# Share of Cd replaced by Zn as a handle on the band gap of CdTe (wurtzite)

Task: find the share of Cd replaced by Zn at which the band gap of CdTe (wurtzite) reaches 1.719 eV, within 0.030 eV. Each trial is an r2SCAN calculation in the unnamed code. Before these calculations, the structures had been relaxed with another method, PBEsol. Keep in mind that calculations are possible at 0, 12.5, 50, 75 and 100 % only.

At 12.5 %, the first run gives 1.347 eV. This is too low, and a single run does not show which way to go, so a second run is made at 0 %. It gives 1.319 eV. That moved away from the target. Turning to the other side, a run at 50 % gives 1.515 eV. Further along the same way, at 100 %, the result is 1.954 eV. Next, a linear estimate from the last two runs gives about 73 %, so the run is made at 75 %. It gives 1.707 eV. The target of 1.719 eV is now met within the tolerance, and the search is complete.